The question here is which of 8 crystals that contain copper has an elastic constant C11 of 328.35 GPa, to within 3.00 GPa. I calculated the elastic constant C11 of the candidates one after another with PET-OMAD-S+D3(BJ), using UPET 0.3.1. Table 1 lists the volume per atom of each candidate, taken from earlier calculations.

| candidate | volume per atom (Å³) |
|---|---|
| InCuTe2 (I-42d) | 28.636 |
| CuBr (zinc blende) | 21.024 |
| Cu2S (Pn-3m) | 18.665 |
| Cu2O (Pn-3m) | 12.225 |
| InCd2CuSe4 (I-42m) | 25.192 |
| AlCuSi2N4 (I-4) | 9.649 |
| Cu2Se (Pn-3m) | 21.886 |
| CuCl (zinc blende) | 17.863 |

The choice of candidates was guided by earlier results for crystals that contain copper, in which a larger volume per atom was mostly accompanied by a lower elastic constant C11.

The first candidate was CuCl, for which I obtained an elastic constant C11 of 74.72 GPa. The result lies below the target, which calls for a smaller volume per atom. I took AlCuSi2N4, at 9.649 Å³, and its calculation gave 330.22 GPa. With this result inside the tolerance, I identified this crystal as the one sought.